This section finds the biaxial strain in the (0001) plane at which the density of states near the Fermi level of TaMoTe4 (P-6m2) comes to 0.584 states/eV per atom, within 0.006 states/eV per atom, using calculations with PBEsol in CP2K 2026.2. All structures used here had previously been relaxed with rev-vdW-DF2. Calculations are available only at -2, -1, 0, +1 and +2 %.

Starting at 0 %, the result is 0.557 states/eV per atom.

As the value falls short of the target and the direction is not yet known, the next run is at -1 %. It gives 0.588 states/eV per atom. The target is reached within the tolerance, and the search finishes here.